## Search over shear strain between [110] and [001] for a target mean nearest-neighbour distance in GaSb (zinc blende)

At which shear strain between [110] and [001] does the mean nearest-neighbour distance of GaSb (zinc blende) come to 2.617 Å, within 0.001 Å? We answer this with PBEsol runs in the unnamed code. The only settings we can calculate are 0, +2.25, +4.5 and +6.75 %.

The run at 0 % gives 2.646 Å. The value from the first run, at an end of the range, is too high. The search therefore continues on the remaining side with +4.5 %, and the result is 2.625 Å.

The linear estimate from the last two runs points to +6.2 %. We run at +6.75 %, the closest setting we have, and get 2.617 Å. That is within the tolerance. The search takes three runs in total.

Here are the runs from this entry, in the order they ran.

| strain (%) | mean nearest-neighbour distance (Å) |
|---|---|
| 0 | 2.646 |
| 4.5 | 2.625 |
| 6.75 | 2.617 |